The aim is to find the number of layers at which the work function of NbSe2 (P6_3/mmc) reaches 5.558 eV within 0.004 eV. Each run uses PBE+D3(BJ) in VASP. Only the settings 1, 2, 3 and 4 layers are available for calculation.

Run 1 is at 4 layers and gives 5.590 eV.

A value that is too high at the end of the range leaves only one direction open. This was the case for the first run. The next run used 2 layers. The calculation gave 5.559 eV. This result matches the target of 5.558 eV within the tolerance. The search ends here, after two runs.